Target: an entropy at 298 K of 33 J/(K·mol of atoms), within 1 J/(K·mol of atoms), among 12 crystals that contain magnesium. Each candidate is calculated in turn with PET-OMAD-S in UPET.

Listed below is the mean atomic mass of each candidate, known beforehand.

| candidate | structure | mean atomic mass (u) |
|---|---|---|
| Ca2Mg3CdSb4 | Cm | 75.25 |
| Mg8SiGe3 | Pm-3m | 36.70 |
| MgCO3 | R-3c | 16.86 |
| LiMg | WC type | 15.62 |
| K2MgZnF6 | Fm-3m | 28.19 |
| LiMgPdSn | F-43m | 64.09 |
| Mg4GeSn | P4/mmm | 48.09 |
| MgB2 | P6/mmm | 15.31 |
| MgCuSn | half-Heusler | 68.85 |
| Mg2PI | R-3m | 51.62 |
| KMgSb | P4/nmm | 61.72 |
| Ca3MgGe2 | Pn-3m | 48.30 |

Earlier results for crystals that contain magnesium show that those with a higher mean atomic mass mostly have a higher entropy at 298 K. This was used to guide the choice.

1. A first calculation, for Mg8SiGe3, gives 29 J/(K·mol of atoms).
2. To bring the result up, Ca3MgGe2 is calculated next, with a higher mean atomic mass of 48.30 u. It gives 37 J/(K·mol of atoms).
3. A straight line through the last two points meets the target at a mean atomic mass of about 42.50 u. Mg4GeSn is taken as nearest, at 48.09 u, and gives 33 J/(K·mol of atoms).

The target of 33 J/(K·mol of atoms) is met by this crystal. The search is complete after three runs.